At which biaxial strain in the (0001) plane does the Fermi velocity of Os (hcp) reach 7.72 ×10⁵ m/s, within 0.01 ×10⁵ m/s? We answer this with LDA calculations in FLEUR. All structures used here come from a prior relaxation with PBEsol. The settings available for the runs are 0, +0.75, +1.5 and +2.25 %, and no others.

The search opens with a run at 0 %, which gives 7.96 ×10⁵ m/s. The value from the first run, made at the extreme setting, is too high. With only one direction left, we take +1.5 % next. The result is 7.81 ×10⁵ m/s. A straight line through the last two runs reaches the target at about +2.40 %. The nearest available setting is +2.25 %, which gives 7.72 ×10⁵ m/s. This meets the target of 7.72 ×10⁵ m/s within the tolerance. The search is complete.

The runs described above are summarized below in the order they were performed.

| strain (%) | mean Fermi velocity (×10⁵ m/s) |
|---|---|
| 0 | 7.96 |
| 1.5 | 7.81 |
| 2.25 | 7.72 |